Question: at which thickness of a film with (110) faces does the electron affinity of Li3As (Fm-3m) reach 2.77 eV, within 0.03 eV? Calculations with PBE+D3(BJ) in VASP are used to find out. Geometries come from an earlier relaxation with PBE. Runs can be done only at 6.5, 10.8, 15.2 and 19.5 Å.

Run 1, at 10.8 Å, yields 3.01 eV. The value is above the target. To learn the direction, 15.2 Å is tried next and gives 2.83 eV.

Moving further in the same direction, to 19.5 Å, gives 2.75 eV. Target reached, and the search ends after three runs.